We look for the pressure at which ScGe2SbTe5 (P3m1) has a density of 6.26 g/cm³. A deviation of up to 0.02 g/cm³ is accepted. Each run is a rev-vdW-DF2 calculation with VASP. The list of possible settings is fixed: 0, 1, 2 and 3 GPa. Runs at other settings are not possible.

We start at 3 GPa. The result is 6.38 g/cm³. The search stands at a value that is too high. It is known that pressure raises the density. Following that, the next setting is 2 GPa. It gives 6.27 g/cm³. This matches 6.26 g/cm³ within the tolerance. No further runs are needed.